Calculations with PBE+D3(BJ) in VASP are used to find which of 8 crystals of space group I-4m2 that contain arsenic reaches a lattice parameter a of 4.11 Å, within 0.01 Å. We go through the candidates one by one. Each candidate comes with a known mean atomic mass, as listed here.

\begin{tabular}{lr}
\hline
candidate & mean atomic mass (u) \\
\hline
GaIn2As2N & 77.2 \\
Al2Ga2InAs5 & 68.3 \\
Al2BAs3 & 48.3 \\
Al3SbAs2 & 58.8 \\
Al3As2P & 43.6 \\
GaIn2As2P & 80.0 \\
GaIn2SbAs2 & 95.2 \\
Al2GaAs3 & 58.1 \\
\hline
\end{tabular}

In earlier results for crystals of space group I-4m2 that contain arsenic, crystals with a higher mean atomic mass mostly show a larger lattice parameter a. The choice of candidate follows this trend.

We start the search with GaIn2SbAs2 and obtain 4.32 Å.

That is too high, so next we pick a crystal with a lower mean atomic mass: GaIn2As2N, at 77.2 u. It gives 3.97 Å.

Following the straight line through the last two results leads to a mean atomic mass near 84.4 u. The best match left is GaIn2As2P, at 80.0 u. Its value is 4.16 Å.

No crystal turned up this time. Taken together, the results and the search rule point to a mean atomic mass between 77.2 u and 80.0 u. Yet every candidate still untried lies outside that interval. So the search closes here, and the best result remains that of GaIn2As2P, with 4.16 Å.